### Finding a target minimum direct gap among crystals that contain thallium

Among 15 crystals that contain thallium, we want one whose minimum direct gap is 1.62 eV, within 0.08 eV. The minimum direct gap is calculated for each candidate in turn, with PBE in GPAW 26.7.0. For each candidate, the formation energy from earlier calculations is listed below.

| candidate | formation energy (eV/atom) |
|---|---|
| GaTlTeS (Pm) | −0.234 |
| TlAuSnF6 (P3m1) | −1.809 |
| Tl6TeO6 (R-3) | −0.770 |
| SrLaTlWO6 (F-43m) | −2.408 |
| GaTlTeSe (P4/mbm) | −0.461 |
| Al2TlP3 (I-4m2) | −0.340 |
| Tl2BrCl (P4mm) | −0.941 |
| LiTl2Bi3Se6 (C2/m) | −0.515 |
| Na2Tl2PBr (P4mm) | −0.454 |
| LaMgTlMoO6 (F-43m) | −2.240 |
| Tl3Br2Cl (P-6m2) | −0.952 |
| LaZnTlMoO6 (F-43m) | −1.933 |
| GaTlTeSe (C2) | −0.281 |
| AlTlCl4 (I4/mcm) | −1.299 |
| TiTl2As2S6 (P-3) | −0.548 |

For crystals that contain thallium, earlier results point to a trend: as the formation energy goes up, the minimum direct gap mostly goes down. So a higher formation energy suggests a smaller minimum direct gap, and we pick accordingly.

1. First up is SrLaTlWO6, with a minimum direct gap of 2.49 eV.
2. Too high. Next is TlAuSnF6, whose formation energy is higher at −1.809 eV/atom, and it gives 1.83 eV.
3. The result is above target, so a higher formation energy is called for. AlTlCl4 has −1.299 eV/atom and comes out at 3.60 eV.
4. The result for AlTlCl4 moved away from the target, against the rule of thumb, so formation energy is clearly not the whole story. We carry on. Since the value is too high, we try GaTlTeS, which has a higher formation energy of −0.234 eV/atom. Result: 0.45 eV.
5. From the last two runs, a linear estimate suggests a formation energy near −0.630 eV/atom. TiTl2As2S6 is closest among the rest at −0.548 eV/atom, and it comes out at 1.05 eV.
6. A linear estimate from the last two points lands at about −0.846 eV/atom for formation energy. The closest remaining candidate is Tl6TeO6 (−0.770 eV/atom), which gives 1.58 eV.

That matches the target of 1.62 eV, and the search ends with this crystal.